## Biaxial strain in the (001) plane and the strain normal to the plane of CsY2AsC (P4mm)

The task is to find the biaxial strain in the (001) plane that brings the strain normal to the plane of CsY2AsC (P4mm) to -0.563 %. A deviation of up to 0.060 % is accepted. We use PET-MAD-S 1.6 in UPET 0.3.1. We can compute results at -1, -0.5, +0.5 and +1 %, and at no other setting.

First, a run at +0.5 %. It gives -0.300 %. The current result is too high. Because a crystal that is stretched in a plane usually gets thinner across it, the search turned to +1 %, which gave -0.584 %. This matches the target within the tolerance, so the search ends after two runs. Between the runs, the value should equal -0.563 % at about +0.963 %.